This section determines the biaxial strain in the (001) plane required for MgSnO2 (Imma) to reach a band gap of 2.44 eV within 0.01 eV. All runs were performed in VASP 6.6.1 at the HSE06 level. Prior to these calculations, the structures had been relaxed using rev-vdW-DF2. Of all conceivable settings, runs are possible only at 0, +1, +2 and +3 %.

The first run, at 0 %, gave 2.58 eV. The first run was made at the extreme end of the available settings, and its result was too high. Only settings on one side therefore remain, and +2 % was taken next. It gave 2.49 eV. A linear estimate from the last two results places the target near +3.1 %. The closest available setting is +3 %, which gave 2.44 eV. This lies within the tolerance, and the search was completed.